## Which of the crystals that contain lead meets the band gap requirement

The task is to find which of 12 crystals that contain lead has a band gap of 2.707 eV, within 0.100 eV. We calculate the band gap one candidate at a time with PW91 in GPAW. We relax all structures with PBE before these calculations. Each candidate's mean atomic mass is already known and appears below.

| candidate | mean atomic mass (u) |
|---|---|
| In2PbO4 (Cc) | 71.5 |
| ScPb2BiO6 (P4/mmm) | 76.4 |
| Pb2SbI (P4/mmm) | 165.8 |
| Si2Ge2PbC (P3m1) | 70.1 |
| Pb4SeS3 (Pm-3m) | 125.5 |
| ZrTiPb2O6 (R3m) | 64.9 |
| HfTi2Pb3O9 (P-3m1) | 69.3 |
| TiSnPb2O6 (P4mm) | 67.7 |
| HfSnPb2O6 (R3m) | 80.8 |
| Ga2PbO4 (Ama2) | 58.7 |
| SrPbBi4O8 (Amm2) | 89.9 |
| Pb2TeS (C2/m) | 143.5 |

Among crystals that contain lead, those with a higher mean atomic mass mostly have a smaller band gap, according to earlier results. We use this to choose the next candidate.

Starting with Si2Ge2PbC, we obtain 0.000 eV.

Too low. The next choice is Ga2PbO4, with a lower mean atomic mass of 58.7 u, and it returns 3.464 eV.

The linear estimate from the last two results points to a mean atomic mass near 61.2 u. We take ZrTiPb2O6 (64.9 u), the nearest of those left, and get 2.659 eV.

The result lies within the tolerance, so this is the crystal we look for, found after three runs.